The goal is the biaxial strain in the (0001) plane that brings the minimum direct gap of ZnS (P6_3mc) to 2.724 eV, within 0.007 eV. We calculate with r2SCAN in Quantum ESPRESSO 7.5. The crystal structures come from an earlier relaxation with PBEsol. A run is possible at -0.75, 0, +0.75 and +1.5 %, and at no setting in between or beyond.

At +1.5 %, the first calculation yields 2.643 eV.

A value that is too low at the outermost setting leaves only one direction open. The search therefore tries 0 % next and obtains 2.770 eV.

The last two runs, joined by a straight line, point to about +0.54 %. The closest available setting, +0.75 %, gives 2.728 eV.

This value falls within the tolerance of the target, so the search ends here after three runs.